## Matching a target effective hole mass among crystals of space group P3m1

Which of 12 crystals of space group P3m1 had an effective hole mass of 0.63 mₑ, to within 0.02 mₑ, was determined by calculating one candidate at a time with r2SCAN in the unnamed code. Structural relaxation had been carried out earlier with a different method, PBE.

The following table gives the band gap of the candidates, as found in earlier calculations.

```
candidate,band gap (eV)
ScGa5N6,2.27
MgCd5O6,0.35
TiSiC2,1.37
MgZn5O6,1.42
HfSiC2,1.40
GeSn2Te2Se,0.50
Zn3TeS2,0.69
MgZnCd2O4,0.79
YGa5N6,1.89
MgZnCd4O6,0.50
Zn3CdSe2S2,1.22
Mg3TeS2,1.87
```

Among crystals of space group P3m1, a larger band gap had mostly gone with a larger effective hole mass in earlier results, and the candidates were chosen accordingly.

First, Zn3CdSe2S2 was calculated, giving 0.42 mₑ. This was too low, so a crystal with a larger band gap came next: YGa5N6, with 1.89 eV. It gave 0.64 mₑ. With this result, the crystal that had been sought was found after two runs.